Finding the biaxial strain in the (001) plane that gives SiPbO3 (cubic perovskite) a chosen electronic permittivity

This search uses r2SCAN in the unnamed code to find the biaxial strain in the (001) plane at which SiPbO3 (cubic perovskite) reaches an electronic permittivity of 5.470 within 0.004. The calculations can only be run at the following settings: -4.5, -3, -1.5 and 0 %.

We begin at 0 % and obtain 5.436.

We started at the edge of the range of settings. That result was too low, which left only the settings on one side as candidates. Of these, -1.5 % came next, with a result of 5.442.

We are closer but not there yet. Continuing in the same direction to -4.5 %, we find 5.516.

Assuming the result changes linearly through the last two runs, the target lies at about -2.6 %. Using the nearest possible setting, -3 %, we obtain 5.468.

This meets the target within the tolerance, and the search stops here. All together, four runs were made.